At which thickness of a film with (11-20) faces does the electron affinity of Mg2Cd2TeSe3 (P3m1) reach 3.408 eV, within 0.030 eV? Calculations with RPBE in SIESTA 5.4.2 answer this. These calculations use structures previously relaxed with PBE. Calculations are available only at 4.4, 6.6, 8.8 and 11 Å.

The first run, at 4.4 Å, gives 3.110 eV.

Too low at the end of the range: the first run leaves only one side to search. Running 8.8 Å next gives 3.650 eV.

The runs at 4.4 Å and 8.8 Å lie on either side of the target. At 6.6 Å, between them, the value is 3.427 eV.

The result is within the tolerance, and no further run is needed.